The target is a density of states near the Fermi level of 0.65 states/eV per atom, within 0.02 states/eV per atom, among 15 crystals that contain tantalum. Calculations with PBE in Quantum ESPRESSO were done for one candidate at a time. The crystal structures had already been relaxed with PBEsol before these calculations were done. The following table lists the known mean atomic mass of each candidate.

```
candidate           mean atomic mass (u)
Ta2Be (I4/mcm)                    123.64
Ta3Nb3Sn2 (Pmm2)                  132.37
TaGaP (P-62m)                      93.88
TaNbMo2 (Cmm2)                    116.44
TaNb2CN2 (P-6m2)                   67.80
Ta2MoCN2 (P-6m2)                   82.98
TaCrMo2N4 (P-6m2)                  60.11
Ta3WC4 (Pm-3m)                     96.84
TaVRu2 (P4/mmm)                   108.51
TiTaSi4 (Amm2)                     56.86
TaWMo2 (Cmm2)                     139.17
TaIr2Mo (P4/mmm)                  165.34
TaAlNiRu (P4mm)                    91.92
ZrTaW2Si4 (Pm)                     94.02
HfTaPb2O6 (P4/mmm)                 86.98
```

Previous results indicate that, for crystals that contain tantalum, those with a higher mean atomic mass tend to have a higher density of states near the Fermi level as well. I used this to select the candidates. I began with TaGaP, which gives 0.46 states/eV per atom. As this is too low, a crystal with a higher mean atomic mass was needed, and Ta2Be, at 123.64 u, gives 0.69 states/eV per atom. Based on a straight line through the last two results, the mean atomic mass needed is about 118.46 u. The closest remaining candidate is TaNbMo2 (116.44 u), giving 0.64 states/eV per atom. The result is within the tolerance of the target, which means this is the crystal being looked for. The search took three runs.